## Screening crystals of two elements for a target minimum direct gap

Among 13 crystals of two elements, the one with a minimum direct gap of 1.23 eV, within 0.10 eV, was sought by calculating one candidate after another with revPBE in Quantum ESPRESSO. The geometries were taken from an earlier relaxation with PBEsol.

For every candidate, the table below gives the mean atomic mass, which was known beforehand.

| candidate | mean atomic mass (u) |
|---|---|
| SiGe7 (P3m1) | 67.06 |
| WO3 (P4/nmm) | 57.96 |
| GeO2 (P3_121) | 34.88 |
| BP (zinc blende) | 20.89 |
| GaP (wurtzite) | 50.35 |
| In2O3 (R-3c) | 55.53 |
| Si3Ge (R3m) | 39.22 |
| TiO2 (P3_121) | 26.62 |
| ZnS (wurtzite) | 48.72 |
| Ta2S5 (Pmmn) | 74.60 |
| SiO2 (P4_12_12) | 20.03 |
| ZrO2 (Pbcn) | 41.07 |
| MgO (R-3m) | 20.15 |

For crystals of two elements, previous results indicate that the minimum direct gap is mostly smaller when the mean atomic mass is higher, and the search made use of this.

For SiO2, the first candidate, the calculated minimum direct gap is 5.86 eV. Since the result lies above the target, the next candidate has a higher mean atomic mass. It is Ta2S5, at 74.60 u, and it gives 1.17 eV. The value is close enough to 1.23 eV to identify this crystal as the one sought, after two runs.